We searched for the pressure at which the mean nearest-neighbour distance of PbS (rock salt) equals 2.93 Å to within 0.01 Å. All runs used SevenNet-0 as implemented in SevenNet. No setting other than 0, 1.5, 3 and 4.5 GPa is accessible to the calculations.

The initial run at 0 GPa resulted in 3.01 Å. So far the result is too high. It is known that pressure usually brings the atoms closer together. The search therefore moves to 1.5 GPa. There the value is 2.98 Å. A linear estimate from the last two runs places the target near 4.0 GPa. We used the nearest available setting, 4.5 GPa, and obtained 2.93 Å. The run at 4.5 GPa gave 2.93 Å, which meets the target of 2.93 Å. The search took three runs.